The search ran over 10 crystals of three elements, looking for a volume per atom of 19.382 Å³ within 0.800 Å³. Candidates were calculated one after another with PET-OMAD-S in UPET 0.3.1. For every candidate the mean atomic mass was on hand from the start, listed in the table below.

```json
[
  {"candidate": "TiMoN (P2_1/c)", "mean atomic mass (u)": 52.61},
  {"candidate": "TaNb3Se6 (Pm)", "mean atomic mass (u)": 93.35},
  {"candidate": "NaGaSi (P4/nmm)", "mean atomic mass (u)": 40.27},
  {"candidate": "LiAg2Si (Heusler)", "mean atomic mass (u)": 62.69},
  {"candidate": "V6SbN2 (P312)", "mean atomic mass (u)": 50.60},
  {"candidate": "MoAsP (Cmc2_1)", "mean atomic mass (u)": 67.28},
  {"candidate": "AlInAs2 (Cm)", "mean atomic mass (u)": 72.91},
  {"candidate": "Pb2SeS (P3m1)", "mean atomic mass (u)": 131.36},
  {"candidate": "NbWSi4 (C2/m)", "mean atomic mass (u)": 64.85},
  {"candidate": "GeBi2Te4 (I-4m2)", "mean atomic mass (u)": 143.00}
]
```

Earlier work on crystals of three elements had shown that a higher mean atomic mass mostly meant a larger volume per atom, so we chose accordingly. We picked TiMoN to start with, and it came out at 11.872 Å³. The value was too low. Next came TaNb3Se6, a crystal with a higher mean atomic mass (93.35 u), and it gave 19.562 Å³. That result met the target, and we were done after two runs.